This brief seeks the share of Mg replaced by Be that brings the lattice parameter a of MgTe (wurtzite) to 4.548 Å within 0.004 Å, using PET-OMat-S+D3(BJ) in UPET 0.3.1. Calculations are restricted to 0, 4.17, 6.25 and 12.5 %, with no values in between.

First run: 4.507 Å at 6.25 %.

The value is too low. With only one run the direction is unknown, so a second run follows at 0 %, giving 4.548 Å. This is within the tolerance, so the search ends.